On the biaxial strain in the plane normal to [001] at which MgSe (rock salt) attains a set pressure

The biaxial strain in the plane normal to [001] is to be found at which MgSe (rock salt) has a pressure of 2.20 GPa, within 0.30 GPa. Calculations are done with LDA in the unnamed plane-wave code. Calculations are possible at -3, -2.5, -2, -1, -0.5, +0.5, +1, +2, +2.5 and +3 % and at no other setting.

A first run at +3 % gives -2.51 GPa.

The value so far is too low. Since stretching a crystal lowers the pressure in it, +1 % was run next. It gave -0.96 GPa.

The last two runs, joined by a straight line, point to about -3.08 %. At -3 %, the nearest available, 3.71 GPa is obtained.

A straight line through the two latest results meets the target at about -1.71 %. The setting -2 % is taken as nearest and gives 2.32 GPa.

With 2.32 GPa at -2 %, the target of 2.20 GPa is reached. Total: four runs.

For reference, the runs are tabulated below in the order in which they were made.

| strain (%) | pressure (GPa) |
|---|---|
| 3 | -2.51 |
| 1 | -0.96 |
| -3 | 3.71 |
| -2 | 2.32 |